Which pressure gives BaTi2SnS6 (P4/mmm) the wanted volume per atom?

The question here is at which pressure the volume per atom of BaTi2SnS6 (P4/mmm) reaches 21.92 Å³, within 0.03 Å³. Calculations with PET-OMat-S in UPET answer it. One thing to be aware of is that the setting cannot be varied freely. Runs are possible at 0, 0.5, 1 and 2 GPa and at no other values.

A first run at 0 GPa gives 22.05 Å³. The current result is too high, and pressure lowers the volume per atom. Putting those two together, the next setting to try was 1 GPa. It gave 21.77 Å³. A straight line through the last two runs reaches the target at about 0.46 GPa. The nearest setting available is 0.5 GPa, which gives 21.91 Å³. That is close enough to 21.92 Å³, so no further runs were needed.

So you can follow the steps, I have put all the runs in a table in the order they were made.

```json
[
  {"pressure (GPa)": 0, "volume per atom (Å³)": 22.05},
  {"pressure (GPa)": 1, "volume per atom (Å³)": 21.77},
  {"pressure (GPa)": 0.5, "volume per atom (Å³)": 21.91}
]
```